Which of 9 crystals that contain zinc has a volume per atom of 19.737 Å³, within 0.500 Å³? We calculate volume per atom for one candidate at a time, at the SevenNet-0 level with SevenNet.

The table below lists the known mean atomic mass of every candidate.

\begin{tabular}{lrr}
\hline
candidate & structure & mean atomic mass (u) \\
\hline
MgZn5Cd2Se8 & P3m1 & 75.5 \\
La2ZnNiS6 & R-3 & 59.4 \\
Zn6TeSeS4 & P3m1 & 60.6 \\
MgZn2CdO4 & R3m & 41.4 \\
MgZnGe4O10 & Amm2 & 33.8 \\
CsZnH3 & cubic perovskite & 40.3 \\
Zn2AlIn3O8 & R-3m & 45.0 \\
Ca3ZnF8 & Pm-3m & 28.1 \\
ZnAg2GeSe2S2 & Fmm2 & 72.0 \\
\hline
\end{tabular}

Among crystals that contain zinc, a higher mean atomic mass has mostly gone with a larger volume per atom in earlier results. The choice of candidates follows this trend.

We begin with MgZn5Cd2Se8, obtaining 25.586 Å³.

Since the value is too high, La2ZnNiS6 is tried next, having a lower mean atomic mass of 59.4 u. It yields 19.925 Å³.

Since this agrees with the target of 19.737 Å³, the search ends with this crystal.